The question is at which pressure the lattice parameter a of HfO2 (P4_2/nmc) reaches 3.5170 Å, within 0.0020 Å. We answer it with PBEsol calculations in VASP 6.6.1. Keep in mind that the calculations are available at 0, 4, 8 and 12 GPa and at no other settings.

At 0 GPa, the result is 3.5522 Å. At this point the result is too high. It is known that pressure usually shortens the lattice parameters. Following that, the next run uses 8 GPa, and the value there is 3.5184 Å. Done after two runs: the setting 8 GPa gives 3.5184 Å, within tolerance.